**Screening crystals of 5 elements for a target formation energy**

Search among 13 crystals of 5 elements for a formation energy of -1.19 eV/atom, tolerance 0.10 eV/atom. Method: LDA in SIESTA, one candidate per run. Mean nearest-neighbour distance for each candidate, known from earlier calculations:

| candidate | structure | mean nearest-neighbour distance (Å) |
|---|---|---|
| Ni4CuAgSnSb | I-4m2 | 2.546 |
| ScHfV2Al4Sb4 | C222 | 2.738 |
| Hf2W2Te6SeS | Pm | 2.645 |
| AlGa2InSbAs3 | Cm | 2.492 |
| YSc3In2P2N4 | C2/m | 2.274 |
| Al4Ga2In2Te3Se5 | Pm | 2.506 |
| ScNbSiGeO8 | I-4m2 | 1.746 |
| Ni2AgAuPd2Sn2 | P3m1 | 2.482 |
| NiPdIr2SiGe3 | Pm | 2.400 |
| NiPdIr2Si2Ge2 | Pm | 2.384 |
| ZnAl3GaCdO8 | R3m | 1.929 |
| CuAgHgSnSe4 | Aem2 | 2.481 |
| LiTaNbAgO6 | R3 | 1.972 |

The choice follows a trend seen in earlier results. For crystals of 5 elements, those with a larger mean nearest-neighbour distance mostly have a higher formation energy.

1. Start: Ni2AgAuPd2Sn2, with a formation energy of 0.09 eV/atom.
2. Too high, so we look for a smaller mean nearest-neighbour distance. YSc3In2P2N4 has 2.274 Å. It gives -1.24 eV/atom.

The target was -1.19 eV/atom. This crystal meets it, so the search stops.